Screening crystals of four elements for a target value of the effective hole mass

Using revPBE+D3(BJ) in CP2K, the effective hole mass is calculated for one candidate after another, in order to find which of 12 crystals of four elements reaches 0.885 mₑ within 0.100 mₑ. The table below lists the minimum direct gap of each candidate, as obtained in earlier calculations.

| candidate | structure | minimum direct gap (eV) |
|---|---|---|
| Ga4InAs3P2 | R3m | 0.7 |
| AlGa2InS6 | R3 | 1.3 |
| Li2AlGaO4 | C2/m | 5.1 |
| Rb2SnPbBr6 | P4/mmm | 0.9 |
| CsNaI2O8 | R-3m | 1.9 |
| AgBiTeSe | R3m | 0.8 |
| Al3Ga2As3P2 | Imm2 | 1.5 |
| Cs2LiInCl6 | P4/mmm | 0.9 |
| Cs4ZnAsP | R3m | 1.2 |
| SnPbAsP | R3m | 0.7 |
| RbNaI2O8 | R-3m | 1.8 |
| Rb4ZnAsP | R3m | 1.0 |

Earlier results for crystals of four elements show that those with a larger minimum direct gap mostly have a larger effective hole mass. This guides the choice of candidates. The first crystal calculated is Al3Ga2As3P2, with a result of 0.241 mₑ. The value is too low. Taking CsNaI2O8 next, whose minimum direct gap is 1.9 eV and thus larger, gives 3.567 mₑ. The last two results, joined by a straight line, point to a minimum direct gap of about 1.6 eV. The nearest candidate left is RbNaI2O8 (1.8 eV), which gives 3.183 mₑ. The search therefore ends without a match. On the evidence of the results so far and the rule that guided the search, the wanted crystal should have a minimum direct gap between 1.5 eV and 1.8 eV, yet none of the untried candidates falls within that interval. The closest value obtained was that of Al3Ga2As3P2, at 0.241 mₑ.